This entry determines the biaxial strain in the (001) plane at which Cu2AuSn3 (Cm) attains an in-plane stress of -1.72 GPa, within a tolerance of 0.20 GPa. The calculations use PBE and were run in the unnamed plane-wave code. Calculations can be performed only at the following settings: -1.5, -0.75, +0.75 and +1.5 %.

A first calculation at +0.75 % yields 0.78 GPa. The next run uses -0.75 % and gives -0.82 GPa. This setting was chosen because the value so far was too high, and more stretching needs more tensile stress.

On a linear estimate from the preceding two runs, the target should be met near -1.59 %. The next run is at -1.5 %, the nearest setting available, and gives -1.77 GPa. This value lies within the tolerance, so no further runs are needed.